Which of 13 crystals that contain barium has an elastic constant C44 of 101.1 GPa, within 4.0 GPa? The elastic constant C44 is calculated for one candidate at a time with r2SCAN in the unnamed plane-wave code.

The table below lists the formation energy of every candidate, taken from earlier calculations.

```json
[
  {"candidate": "BaSnO3", "structure": "cubic perovskite", "formation energy (eV/atom)": -2.46},
  {"candidate": "BaRuO3", "structure": "cubic perovskite", "formation energy (eV/atom)": -2.02},
  {"candidate": "Ba2AlOsO6", "structure": "Fm-3m", "formation energy (eV/atom)": -2.54},
  {"candidate": "Ba2Fe2H2Se2O", "structure": "I4/mmm", "formation energy (eV/atom)": -1.12},
  {"candidate": "BaHgS2", "structure": "R-3m", "formation energy (eV/atom)": -1.33},
  {"candidate": "Ba2MgTeO6", "structure": "Fm-3m", "formation energy (eV/atom)": -2.52},
  {"candidate": "BaSrAsCl", "structure": "P4/mmm", "formation energy (eV/atom)": -1.94},
  {"candidate": "Ba3O", "structure": "P6_3/mcm", "formation energy (eV/atom)": -1.29},
  {"candidate": "BaSr2MgGe2O8", "structure": "P-3m1", "formation energy (eV/atom)": -2.71},
  {"candidate": "BaSrPCl", "structure": "P4/mmm", "formation energy (eV/atom)": -1.88},
  {"candidate": "Ba2InOsO6", "structure": "Fm-3m", "formation energy (eV/atom)": -2.22},
  {"candidate": "BaNbO3", "structure": "cubic perovskite", "formation energy (eV/atom)": -3.12},
  {"candidate": "Ba2TiRuO6", "structure": "P4/mmm", "formation energy (eV/atom)": -2.71}
]
```

For crystals that contain barium, earlier results suggest that the elastic constant C44 is mostly lower where the formation energy is higher. The choice of candidates follows this trend. The calculation for Ba3O, the first candidate, gives 3.7 GPa. Too low, so Ba2MgTeO6 is tried next, with a lower formation energy of -2.52 eV/atom. Its result is 102.2 GPa. That matches the target of 101.1 GPa, and the search stops with this crystal.